This search looked for the strain along [110] under uniaxial stress that brought the volume per atom of SiC (zinc blende) to 10.18 Å³, with a tolerance of 0.01 Å³, using PET-MAD-S 1.6+D3(BJ) in UPET. Only the settings -0.75, 0, +0.75 and +1.5 % were available for the runs.

The search began at 0 %, which gave 10.23 Å³.

Because stretching a crystal usually gives it more volume, a result that was too high indicated which side to search next. The workflow ran -0.75 % and obtained 10.18 Å³. The result lay close enough to the target of 10.18 Å³, so the search stopped here.